For Mg3Te2Se (Imm2), the question is which biaxial strain in the (010) plane gives a density of 3.574 g/cm³ within 0.005 g/cm³. It is answered with r2SCAN calculations, run in VASP. Calculations can be run only at the settings 0, +0.75, +1.5 and +2.25 %, so the answer has to be taken from among these values.

The first run, at 0 %, gives 3.634 g/cm³. It is known that stretching a crystal usually lowers its density. As the value obtained so far is too high, the search moves to +1.5 %, and the result there is 3.572 g/cm³. This meets the target: at +1.5 %, the result is 3.572 g/cm³, after two runs in total.